Among 15 crystals of space group P-3m1 that contain carbon, one with a transverse speed of sound of 3.930 km/s, within 0.100 km/s, is sought. Calculations use PET-OMat-S in UPET, one candidate per run.

Mean atomic mass is already known for each candidate:

```
candidate     mean atomic mass (u)
HfTaAlC                        100
TiAlWC                          68
TaNbC                           95
Nb4V2C3                         57
Ta5AlC6                         84
HfTaNbC3                        81
CaAl2C2                         24
Ti2VCN2                         31
Zr2NbCN2                        53
Zr2HfCN2                        67
Zr2BC                           51
Ta2CrC3                         75
Zr4Al2CN                        56
Hf3Ti3Al6C10                    44
Zr2VCN2                         46
```

Earlier results for crystals of space group P-3m1 that contain carbon show that those with a higher mean atomic mass mostly have a lower transverse speed of sound. This guides the choice of the next candidate. The search starts with Zr2BC: transverse speed of sound is 4.289 km/s. Nb4V2C3 follows, chosen for its higher mean atomic mass of 57 u. Result: 3.001 km/s. Estimating linearly, the target corresponds to a mean atomic mass of about 53 u. Zr2NbCN2, at 53 u, is run next and gives 4.535 km/s. To bring the value down, Zr4Al2CN (mean atomic mass 56 u, so higher) is tried: 3.906 km/s. The result lies within the tolerance, so the search stops at this crystal.